Targeting a given density within crystals of four elements

To find a crystal with a density of 2.82 g/cm³ within 0.20 g/cm³ among 10 crystals of four elements, candidates are calculated one after another with PET-OMat-S in UPET. For all candidates, the mean atomic mass is available beforehand:

| candidate | mean atomic mass (u) |
|---|---|
| In2AgAsSe2 (I-4m2) | 95.1 |
| LiCNO (R3m) | 12.2 |
| Al5AsP3N (Imm2) | 31.7 |
| Ni2CuAg3Sn2 (Pm) | 92.7 |
| BaSrCd4Si4 (Cm) | 78.7 |
| CaMgHfGe2 (Cmmm) | 77.6 |
| AlIn2BiAs2 (Cm) | 102.6 |
| B4Sb2AsN (R3m) | 47.0 |
| Ga4Sb2AsP (Cm) | 78.5 |
| GaInCo6N2 (P4/mmm) | 56.6 |

For crystals of four elements, earlier results link a higher mean atomic mass with a higher density in most cases, which indicates where to look next.

1. For In2AgAsSe2, the first candidate, the result is 5.40 g/cm³.
2. The next candidate, GaInCo6N2, has a lower mean atomic mass of 56.6 u, chosen because the last result was too high. Its result is 8.60 g/cm³.
3. The result for GaInCo6N2 moved away from the target, against the rule of thumb, so the mean atomic mass is not all that matters. The search continues. Since the result exceeds the target, the next choice is LiCNO, whose mean atomic mass of 12.2 u is lower. It yields 1.82 g/cm³.
4. With the result below the target, the search moves to a higher mean atomic mass and takes Al5AsP3N (31.7 u), which gives 2.81 g/cm³.

The search therefore ends here, with this crystal as the one sought.